I want to find the pressure at which HfBrN (Pmmn) has a lattice parameter b of 4.0735 Å, within 0.0030 Å. For this I use optB88-vdW in CP2K. My calculations are limited to the following settings: 0, 2, 4, 6 and 8 GPa.

The first run, at 0 GPa, gives 4.0938 Å.
I have a value that is too high. Because pressure usually shortens the lattice parameters, the next setting to try is 4 GPa, and it yields 4.0620 Å.
From a straight line through the two latest points I estimate about 2.6 GPa. So I run at 2 GPa, the nearest setting available, and find 4.0732 Å.
The result lies within the tolerance of the target, so I am done after three runs.